### A screen of crystals that contain sulfur for a chosen maximum zone-centre phonon frequency without LO shift

Using CP2K 2026.2 with PBEsol, we calculate the maximum zone-centre phonon frequency without LO shift of 12 crystals that contain sulfur one at a time, until one reaches 342.1 cm⁻¹ within 10.0 cm⁻¹.

The table below lists the volume per atom for each candidate, as known from earlier calculations.

```
candidate   structure  volume per atom (Å³)
In2TeS           Fmmm                28.602
Sr2SO5           C2/m                15.555
GaAuS2          I-42d                20.866
Sc2AlGaS5O         Cm                18.257
GeBiSbS4        I-4m2                24.036
GaCuSO           P3m1                15.010
AlAuS2          P-3m1                17.145
InAuS2          I-42d                23.771
Nb2S5            C2/m                26.559
BaWS4          I4_1/a                28.264
ZrHfS4          P-4m2                19.872
Pb6Te3SeS2       Pmmm                31.129
```

The choice is guided by earlier results for crystals that contain sulfur: where the volume per atom is larger, the maximum zone-centre phonon frequency without LO shift is mostly lower.

We start with InAuS2, which gives 305.2 cm⁻¹. The value lies below the target. Next is GaAuS2, whose volume per atom of 20.866 Å³ is smaller, and it gives 346.0 cm⁻¹. The search is therefore over: this crystal meets 342.1 cm⁻¹.